# Selecting by density among crystals of space group Amm2

Among 11 crystals of space group Amm2, I wanted to find one with a density of 8.593 g/cm³, allowing 0.200 g/cm³. Rather than calculating all of them, I computed the density with MACE-MPA-0 in MACE for one candidate after another.

To guide the search, I use the mean atomic mass, which is known for all candidates and given below.

```
candidate,mean atomic mass (u)
Ta2Mo2Si5Ge3,76
BaCaZrNbO6,46
MoSnO5,42
Al2B2AsN3,24
Pt3Ge3BC,103
Ga2NiAg,77
La4Se3O4,78
Zn3Ni10Si3,54
V2Mo2Si5Ge3,54
W4Si7Ge,84
CsLiTa2O6,60
```

For crystals of space group Amm2, previous results indicate that the density is mostly higher when the mean atomic mass is higher. This tells me which candidate to take next. I began with Al2B2AsN3, for which the density comes out as 3.000 g/cm³. Since the value falls short of the target, the next candidate should have a higher mean atomic mass. I chose W4Si7Ge (84 u) and obtained 10.143 g/cm³. On a linear estimate, the target corresponds to a mean atomic mass of about 71 u. Among the candidates not yet tried, Ta2Mo2Si5Ge3 is closest with 76 u. Its result is 8.662 g/cm³. This is the crystal I was looking for, so the search ends here, after three runs.